Which of these 10 crystals that contain zinc has a band gap of 2.5 eV, to within 0.1 eV? To find out, we calculate the band gap for one candidate at a time, using PBE+U in Quantum ESPRESSO. These calculations did not relax the structures themselves. The structures had already been relaxed with PBE.

We already know the mean atomic mass of every candidate. It is shown in the table below.

| candidate | mean atomic mass (u) |
|---|---|
| Mg2ZnCdO4 (R3m) | 36 |
| MgZnCd2Te4 (Cm) | 103 |
| MgZnIn4O8 (F-43m) | 48 |
| K2ZrZnO4 (F-43m) | 37 |
| ZnCdSn2O6 (R3) | 51 |
| Zn4TeSeS2 (R3m) | 67 |
| MgZnO2 (R3m) | 30 |
| ZnSiO3 (R32) | 28 |
| Mg3ZnO4 (Pm-3m) | 25 |
| ZnSnO3 (R-3) | 46 |

Earlier results for crystals that contain zinc show that those with a higher mean atomic mass mostly have a smaller band gap. We can use this to guide our choice among the candidates.

We begin the search with Mg2ZnCdO4. The result is 1.5 eV.

Since the value is too low, a crystal with a lower mean atomic mass is chosen next. This is Mg3ZnO4, with 25 u, and it gives 2.5 eV.

This falls within the tolerance, so the search is complete after two runs, and this crystal is our answer.